Target: a volume per atom of 12.52 Å³ for NaF (rock salt), within 0.03 Å³. The setting varied is uniaxial strain along z, and each run is carried out with PBEsol in the unnamed code. Only the settings -2.5, 0, +1, +2 and +2.5 % are available for runs in this workflow.

Starting at +2.5 % gives a value of 12.71 Å³. Because stretching a crystal usually gives it more volume and the current value is too high, the workflow selects +1 % as the next setting. It returns 12.52 Å³. With this value inside the tolerance, the workflow finishes.